**Looking through crystals that contain vanadium for a crystal of the right density of states near the Fermi level**

We want to find, among 14 crystals that contain vanadium, one with a density of states near the Fermi level of 0.85 states/eV per atom (within 0.03 states/eV per atom). Each candidate is calculated in turn using PBEsol in GPAW. Here is the mean nearest-neighbour distance for each candidate, taken from earlier calculations:

```
candidate         structure  mean nearest-neighbour distance (Å)
Ta2VN3                  P-6                                2.046
VTeF2                P4/mmm                                2.092
CsVSb                P4/nmm                                2.985
V2AlC              P6_3/mmc                                2.184
BaVO3      cubic perovskite                                2.120
ZrVSiC               P4/mmm                                2.339
TaNbV4                F-43m                                2.643
TiTaVGe3               Imm2                                2.518
TiVGe                 P-62m                                2.538
VMnSi4                 C2/m                                2.481
TaNbV2Si4              Pmm2                                2.557
VWCN                    R3m                                2.058
Hf3VC4                Pm-3m                                2.260
VBC2                   P3m1                                1.759
```

Among crystals that contain vanadium, the earlier results show a trend: a larger mean nearest-neighbour distance mostly comes with a higher density of states near the Fermi level. This tells us where to look.

First up is CsVSb, and its density of states near the Fermi level is 1.12 states/eV per atom. Since the result is too high, I moved to a crystal with a smaller mean nearest-neighbour distance, namely TaNbV4 (2.643 Å), which gives 1.54 states/eV per atom. TaNbV4 does not follow the rule of thumb: its result is further from the target. So other factors besides the mean nearest-neighbour distance play a role. Since the result is too high, I moved to a crystal with a smaller mean nearest-neighbour distance, namely Ta2VN3 (2.046 Å), which gives 0.19 states/eV per atom. A linear estimate based on the last two results points to a mean nearest-neighbour distance of around 2.338 Å. I took ZrVSiC, whose mean nearest-neighbour distance of 2.339 Å is closest, and got 0.59 states/eV per atom. Fitting a straight line to the last two results suggests a mean nearest-neighbour distance of about 2.529 Å. Among the remaining candidates, TiVGe (2.538 Å) is nearest, and it gives 0.87 states/eV per atom. This crystal matches the target within tolerance, which ends the search.